The aim of this part is to find the pressure at which the lattice parameter b of Sr2InCu3O7 (Pmmm) reaches 3.7979 Å, to within 0.0020 Å, using PET-MAD-S 1.6 calculations in UPET. Only the settings 0, 2, 4 and 8 GPa were available for the runs.

A first run was made at 0 GPa and gave 3.8083 Å. It is known that pressure usually shortens the lattice parameters. As the current value was too high, this pointed towards 4 GPa, and that run returned 3.7852 Å. A straight line through the last two runs reaches the target at about 1.8 GPa, so the next run was made at the nearest available setting, 2 GPa, which gives 3.7966 Å. That is within the tolerance, so this run concluded the search.